The question here is at which biaxial strain in the (001) plane the minimum direct gap of BaSe (rock salt) reaches 2.207 eV, within 0.002 eV. We answer it with PBE calculations in GPAW. Only a fixed set of settings is available for runs, namely -1.5, -0.75, 0, +0.75 and +1.5 %.

The first result, at 0 %, is 2.201 eV. That is too low, and from one run we cannot tell which way to go, so the second run is at -0.75 %. It gives 2.166 eV.

Moving the other way, the run at +1.5 % gives 2.212 eV. Since the target falls between 0 % and +1.5 %, the next run is at +0.75 %, in between. The result is 2.207 eV. The target of 2.207 eV is met within the tolerance, and the search ends here.